Searching films with (11-20) faces for a target surface energy

We look for a crystal with a surface energy of 3.17 J/m², allowing 0.10 J/m², among 10 films with (11-20) faces. One candidate at a time is calculated with LDA in VASP.

Earlier calculations give the mean nearest-neighbour distance for every candidate, as listed below.

```
candidate       crystal structure   film  mean nearest-neighbour distance (Å)
Ti2CN(11-20)                 R-3m  8.9 Å                                 2.03
BN(11-20)                wurtzite  3.8 Å                                 1.45
MgZn4S5(11-20)                R3m  7.6 Å                                 2.26
Ga3As2N(11-20)               P3m1  5.6 Å                                 2.16
Mg3ZnO4(11-20)               P3m1  4.8 Å                                 1.89
ZnTe(11-20)              wurtzite  8.5 Å                                 2.55
WN(11-20)                 WC type  5.7 Å                                 2.08
LiAsO3(11-20)                 R-3  9.6 Å                                 1.81
LiNbO3(11-20)                 R3c  7.6 Å                                 1.87
Al2AsP(11-20)                 R3m  9.9 Å                                 2.36
```

Earlier data on films with (11-20) faces show a tendency that helps here. Those with a larger mean nearest-neighbour distance mostly have a lower surface energy, and the next candidate is chosen accordingly.

We begin with Mg3ZnO4(11-20). Its surface energy comes out as 1.52 J/m².

The value is too low. A smaller mean nearest-neighbour distance should help, so BN(11-20) (1.45 Å) is next. Its result is 3.13 J/m².

That is within the tolerance of the target, and this crystal is the one we wanted.